We look among 12 crystals of three elements for one with an elastic constant C33 of 153.5 GPa, within 10.0 GPa. Each candidate is calculated separately with SevenNet-l3i5 in SevenNet. The mean nearest-neighbour distance of every candidate is already known from previous calculations. The values are collected here:

```
candidate	structure	mean nearest-neighbour distance (Å)
SrAg4Bi2	R-3m	2.99
LiTi2O3	P-3m1	2.10
ThMn2Ge2	I4/mmm	2.58
YAsO4	I4_1/amd	1.82
Na3AsS4	P-42_1c	2.47
Al2Pt9Ge	P-3m1	2.76
TiGaCu6	P4/mmm	2.59
Ti3GaO6	R3	1.97
CrW3O12	P4/mmm	1.91
CaPbF4	R-3m	2.42
TiIrO3	R3c	1.98
VWC	P3m1	2.07
```

What we know from crystals of three elements is that a larger mean nearest-neighbour distance tends to come with a lower elastic constant C33. The choice of candidates follows from this.

We start with YAsO4 and obtain 296.2 GPa.

That is too high, so the next candidate has a larger mean nearest-neighbour distance: LiTi2O3, with 2.10 Å. It gives 162.9 GPa.

So this is the crystal we were looking for.